This section seeks the pressure for which AlGaIn2S6 (P-6m2) attains a minimum direct gap of 1.132 eV, allowing a deviation of 0.010 eV. The minimum direct gap is calculated with HSE06@PBE using GPAW 26.7.0. The calculations were performed on crystal structures that had first been relaxed with PBE. Runs were possible at 0, 1, 2 and 3 GPa only, and the discussion below is confined to these settings.

The first calculation, at 0 GPa, gives 1.036 eV. The value obtained at the extreme setting used first is too low. This leaves only the settings on one side to be examined, beginning with 1 GPa, for which the calculation gives 1.131 eV. This is sufficiently close to the target value of 1.132 eV, and the search ends here.